Searching crystals of space group R-3c that contain sulfur for a chosen mean nearest-neighbour distance

Target: a mean nearest-neighbour distance of 1.8644 Å, within 0.0300 Å. The candidates are 9 crystals of space group R-3c that contain sulfur. We run r2SCAN calculations in VASP, one crystal after another.

The mean atomic mass is already known for every candidate. It is listed below.

| candidate | mean atomic mass (u) |
|---|---|
| Lu2S3 | 89.22 |
| ZnCS3 | 34.71 |
| LaAlS3 | 52.41 |
| Fe2S3 | 41.57 |
| In2S3 | 65.16 |
| CdCS3 | 44.12 |
| LaCrS3 | 57.42 |
| SO3 | 20.01 |
| TeS3 | 55.95 |

The choice is guided by earlier results for crystals of space group R-3c that contain sulfur. They show that a higher mean atomic mass mostly comes with a larger mean nearest-neighbour distance.

The first candidate is SO3. Its mean nearest-neighbour distance comes out as 1.6714 Å. Below target. The next choice is ZnCS3, with a higher mean atomic mass of 34.71 u. Its result is 1.8678 Å. This crystal matches the target within the tolerance. The search is done.